Screening crystals that contain silicon for a given band gap

The aim is to find which of 10 crystals that contain silicon has a band gap of 2.09 eV, within 0.10 eV. The band gap is calculated for one candidate at a time with WC in FLEUR MaX-R8.1. Structural relaxation had been carried out beforehand with HSE06. The following table gives the known mean atomic mass of every candidate.

```
candidate            mean atomic mass (u)
Ru4Si3Ge (R3)                       70.15
MgSiO3 (Cmcm)                       20.08
Mg2SiGeO6 (C2/m)                    24.53
SiGeSn2O8 (I-4m2)                   38.84
ZrSiGeSnO8 (I-4m2)                  36.55
RuSi (P2_13)                        64.58
SiPb6O8 (F-43m)                     93.29
CdCu2SiSe2S2 (Fmm2)                 61.21
SnSiO4 (P6_3)                       35.13
SiSn6O8 (F-43m)                     57.89
```

For crystals that contain silicon, earlier results indicate that the band gap is mostly smaller when the mean atomic mass is higher. This rule guided the next choice.

The first candidate is SiGeSn2O8, with a band gap of 1.80 eV. Because the result is too low, SnSiO4 is calculated next, as its mean atomic mass of 35.13 u is lower. It gives 3.24 eV. The result is too high, so a crystal with a higher mean atomic mass is chosen next: ZrSiGeSnO8, with 36.55 u. It gives 2.96 eV. Based on the results and the rule used to guide the search, the crystal sought should have a mean atomic mass between 36.55 u and 38.84 u. None of the remaining candidates falls within these limits, so the search was stopped. The nearest value came from SiGeSn2O8 (1.80 eV).